Target: a density of states near the Fermi level of 1.20 states/eV per atom, within 0.06 states/eV per atom, among 14 crystals of space group Fm-3m. Each candidate is calculated in turn using PBEsol in VASP. Before the calculations, the structures were relaxed using PBE. Each candidate's mean atomic mass is known in advance:

| candidate | mean atomic mass (u) |
|---|---|
| La2TiFeO6 | 48 |
| BaWF6 | 54 |
| MnFePt6 | 160 |
| Ca2LiOsO6 | 37 |
| La2CrFeO6 | 48 |
| Sr2CoH6 | 27 |
| MnFeNi6 | 58 |
| Tl2WCl6 | 89 |
| Ni3Pd | 71 |
| Y2TiAlO6 | 35 |
| Sr2MgIrO6 | 49 |
| Ba2ZnOsO6 | 63 |
| BaSrNb2O6 | 51 |
| MnFePd6 | 94 |

Among crystals of space group Fm-3m, a higher mean atomic mass has mostly gone with a higher density of states near the Fermi level in earlier results. The choice follows this.

1. Starting with Ca2LiOsO6, the calculated density of states near the Fermi level is 0.42 states/eV per atom.
2. The last result is too low, so a crystal with a higher mean atomic mass comes next: Tl2WCl6, at 89 u. It gives 1.18 states/eV per atom.

This crystal is the one sought, and the search ends.